## Determination of the strain along [100] under uniaxial stress that yields a target uniaxial stress in Sn2SeS (P4/mmm)

We determine the strain along [100] under uniaxial stress at which the uniaxial stress of Sn2SeS (P4/mmm) reaches 0.6 GPa to within 0.1 GPa, using SevenNet-0 calculations performed with SevenNet 0.13.0. In the present work, only the settings -1.6, -0.8, +0.8 and +1.6 % were accessible to calculation.

A first calculation is made at +0.8 %, giving 0.3 GPa. The current value is too low. As more stretching needs more tensile stress, the appropriate next setting is +1.6 %, for which the calculation returned 0.6 GPa. The value thus meets the target of 0.6 GPa within the stated tolerance, and the search ends here after two runs.